**Setting the pressure to reach a wanted lattice parameter a for AlBiS3 (R3c)**

Here is a search problem. For AlBiS3 (R3c), at which pressure does the lattice parameter a come to 6.652 Å within 0.002 Å? The runs use PET-OMat-S in UPET 0.3.1. The available settings are limited to 0, 0.5, 1 and 1.5 GPa.

Our first try is at 0 GPa, and it comes out at 6.680 Å. So far the result is too high. Here it helps that pressure usually shortens the lattice parameters. Following that, we move to 1 GPa, which gives 6.653 Å. The result falls within the tolerance, so the search is finished after two runs.